Search over pressure for a prescribed mean nearest-neighbour distance of WMoO6 (I4/mmm)

At which pressure does the mean nearest-neighbour distance of WMoO6 (I4/mmm) come to 1.8743 Å within 0.0006 Å? This was determined from a series of PBEsol calculations performed with Quantum ESPRESSO 7.5. Runs are available at 0, 2.5, 5 and 7.5 GPa and at no other settings.

Starting at 0 GPa, we obtain 1.8762 Å. The current value is too high. As pressure usually brings the atoms closer together, the appropriate next setting is 2.5 GPa, and this yields 1.8731 Å. Between the neighbouring settings 0 GPa and 2.5 GPa the result passes through the target of 1.8743 Å, but neither setting itself comes within the tolerance. The best available result is therefore that for 2.5 GPa, 1.8731 Å. On a linear interpolation, the target corresponds to about 1.5 GPa.